# Biaxial strain in the (0001) plane as a means to set the strain normal to the plane of Nb4PC2S (P-6m2)

At which biaxial strain in the (0001) plane does the strain normal to the plane of Nb4PC2S (P-6m2) reach 1.1 %, within 0.3 %? We answer this with SevenNet-l3i5 calculations in SevenNet. The accessible settings are restricted to -2.4, -1.2, +1.2 and +2.4 %.

The run at −2.4 % returns 2.6 %. With the value too high, the next step follows from physics: a crystal that is stretched in a plane usually gets thinner across it. Hence −1.2 %, giving 1.3 %. This meets the target of 1.1 % within tolerance, ending the search after two runs.